Calculations with r2SCAN+D3(BJ) in GPAW 26.7.0 are used to find out which share of Se replaced by Te brings the band gap of Ga4Se3S (Cm) to 1.574 eV, to within 0.030 eV. Only a fixed set of settings is available for the runs, namely 0, 33.3, 66.7 and 100 %.

The value at 66.7 %, the first setting tried, is 1.036 eV. The value is below the target. Since a single run does not show the direction, a second run at 100 % is needed, and it gives 0.899 eV. Because the last step was in the wrong direction, 0 %, on the opposite side, is tried next. It gives 1.577 eV. With this value inside the tolerance, the search is finished. If the runs are interpolated, the setting for exactly 1.574 eV comes out as about 0.4 %.